## A target minimum direct gap among crystals of two elements

Among 12 crystals of two elements, a crystal with a minimum direct gap of 7.0 eV within 0.3 eV is sought. The minimum direct gap is calculated for one candidate at a time, with mBJ in VASP 6.6.1. The geometries used here were obtained from an earlier relaxation with PBE. Values of mean atomic mass, already known, are tabulated for the candidates below.

```
candidate    structure  mean atomic mass (u)
AlN        zinc blende                 20.49
GeS          rock salt                 52.34
GeF2              Pnma                 36.88
Ga2O3             R-3c                 37.49
SnO2              Pbcn                 50.24
GeO2          P4_12_12                 34.88
SnO2              I4/m                 50.24
Au2S3             Fdd2                 98.02
SiO2               R32                 20.03
Si3N4            I-43d                 20.04
TiO2              Pbcn                 26.62
Si3Ge              R3m                 39.22
```

A trend is known from earlier results for crystals of two elements: a higher mean atomic mass mostly goes with a smaller minimum direct gap. It is applied here to guide the choice. For TiO2, the first candidate, a minimum direct gap of 3.4 eV is obtained. With the result too low, SiO2 is calculated next, as its mean atomic mass of 20.03 u is lower. The value obtained is 9.0 eV. A straight line through the last two results puts the target at a mean atomic mass of about 22.38 u. Of the remaining candidates, AlN comes nearest (20.49 u) and gives 5.1 eV. A lower mean atomic mass is sought because the last value is too low. The candidate Si3N4 (20.04 u) is taken and gives 5.5 eV. In total, four runs were made. According to the results and the rule of the search, the mean atomic mass of the wanted crystal should lie between 20.03 u and 20.04 u. Since no untried candidate has a value in that range, the search is stopped. The nearest result was that of Si3N4, 5.5 eV.